This section determines the biaxial strain in the (0001) plane at which the density of TaGe2Sb (R3m) reaches 8.88 g/cm³, within 0.03 g/cm³. The question is answered by calculations with r2SCAN in VASP. Calculations can be performed only at the following settings: 0, +1, +2 and +3 %.

An initial calculation at +2 % yields 8.70 g/cm³. The result so far is too low. The relation that stretching a crystal usually lowers its density determines the side on which the search continues, and the calculation at +1 % yields 8.83 g/cm³.

Although the previous step moved toward the target, it fell short. The search continues further at 0 %, which yields 8.96 g/cm³. Although the results for the adjacent settings 0 % and +1 % enclose the target of 8.88 g/cm³, both lie outside the tolerance. Of the two, +1 % gives the closer value, 8.83 g/cm³. On a linear interpolation the target would be reached at about +0.6 %.